Calculations with LDA in CP2K 2026.2 were used to locate the biaxial strain in the (0001) plane at which the density of ZrTiS4 (P-3m1) came to 4.03 g/cm³, within 0.02 g/cm³. Only the settings -2.4, -1.2, 0, +1.2 and +2.4 % were available for the calculations.

We started at 0 % and obtained 3.88 g/cm³.

The next step followed from the fact that stretching a crystal usually lowers its density. Given that the value so far was too low, -2.4 % was evaluated and produced 4.04 g/cm³.

This met the target of 4.03 g/cm³ within the tolerance, completing the search after two runs.